# Finding the pressure that gives LiH2N (I-4) a chosen minimum direct gap

The question was at which pressure the minimum direct gap of LiH2N (I-4) reached 4.04 eV, within 0.03 eV. We answered it with PBEsol calculations in VASP. The available settings were 0, 2, 4 and 6 GPa. No others could be used.

A first run at 0 GPa came out at 3.48 eV. The first run sat at the edge of the available settings, and its value came out too low. That left one side to search. 4 GPa came next and gave 3.88 eV. Fitting a straight line to the last two points gave about 5.6 GPa. At 6 GPa, the nearest available setting, the value was 4.05 eV. The result was close enough to the target of 4.04 eV. The search ended after three runs.

Here is the full record of runs, from first to last.

```
pressure (GPa)	minimum direct gap (eV)
0	3.48
4	3.88
6	4.05
```